Control of the minimum direct gap of SrTiO3 (cubic perovskite) by way of the biaxial strain in the plane normal to [001]

At which biaxial strain in the plane normal to [001] does the minimum direct gap of SrTiO3 (cubic perovskite) reach 2.04 eV, within 0.01 eV? Calculations with LDA in the unnamed code are used to find out. Runs can be performed at 0, +0.6, +1.2, +1.8, +2.4 and +3 % and at no other settings.

Run one is made at 0 % and gives 2.17 eV. A value too high at the extreme setting leaves settings on one side only. Of these, +1.8 % comes next. Its result is 2.09 eV.

A linear estimate from the last two results puts the target near +2.92 %. The closest setting available, +3 %, gives 2.04 eV. This meets the tolerance. The search is complete.